# Which pressure yields the wanted mean nearest-neighbour distance for MoSi2 (I4/mmm)

At what pressure does MoSi2 (I4/mmm) have a mean nearest-neighbour distance of 2.571 Å, within 0.002 Å? PET-OMAD-S runs in UPET 0.3.1 are used to find out. The available settings are 0, 3, 6 and 12 GPa, and nothing in between can be run.

At 12 GPa, the first result is 2.556 Å.

The value so far is too low. Since pressure usually brings the atoms closer together, the next setting is 6 GPa. It gives 2.572 Å.

That is within the tolerance of the target, so the search ends.

Interpolation between the runs puts exactly 2.571 Å at roughly 6.37 GPa.